### Search among crystals that contain tungsten for a set formation energy

Search among 11 crystals that contain tungsten for a formation energy of 0.369 eV/atom, tolerance 0.030 eV/atom. Method: PBEsol in VASP, one candidate per run.

The mean atomic mass of each candidate is already known:

```json
[
  {"candidate": "Pd3W2MoSi3 (I4mm)", "mean atomic mass (u)": 96.35},
  {"candidate": "W3Mo (Fm-3m)", "mean atomic mass (u)": 161.87},
  {"candidate": "HfTiW2Mo2 (Imm2)", "mean atomic mass (u)": 130.99},
  {"candidate": "InW6Sn (Pm-3)", "mean atomic mass (u)": 167.07},
  {"candidate": "Li2WGeS6 (R3)", "mean atomic mass (u)": 46.27},
  {"candidate": "AlWB3 (Cm)", "mean atomic mass (u)": 48.65},
  {"candidate": "GaW3N (Pm-3m)", "mean atomic mass (u)": 127.05},
  {"candidate": "WMo2N3 (Cmc2_1)", "mean atomic mass (u)": 69.63},
  {"candidate": "W2Si3C5 (P3m1)", "mean atomic mass (u)": 51.20},
  {"candidate": "ZrTa3WC5 (Cm)", "mean atomic mass (u)": 87.80},
  {"candidate": "WMo2 (C2/m)", "mean atomic mass (u)": 125.25}
]
```

In earlier results for crystals that contain tungsten, mean atomic mass and formation energy mostly rise together. A higher mean atomic mass points to a higher formation energy. The next candidate is picked on that basis.

1. Start: WMo2N3, with a formation energy of −0.564 eV/atom.
2. The result is below target. We move to a higher mean atomic mass and pick InW6Sn (167.07 u). Result: 0.348 eV/atom.

This is the crystal that was looked for. The search ends after two runs.